Dependence of the volume per atom of HfMoO5 (C2/m) on strain along [100] under uniaxial stress

Calculations with PBE in SIESTA 5.4.2 are used to determine the strain along [100] under uniaxial stress at which HfMoO5 (C2/m) has a volume per atom of 14.560 Å³, within 0.008 Å³. Calculations are available only at -2.4, -1.6, -0.8 and 0 %, so the question can be answered only for these settings.

For the first run, at 0 %, the value obtained is 14.728 Å³. As the result is too high and stretching a crystal usually gives it more volume, the search moves to -0.8 %. That run gives 14.681 Å³. From a straight line through the latest two points, the target is expected at about -2.86 %. The next run therefore uses -2.4 %, the closest available setting, and yields 14.562 Å³. The result is close enough to the target value of 14.560 Å³, so the search ends after three runs.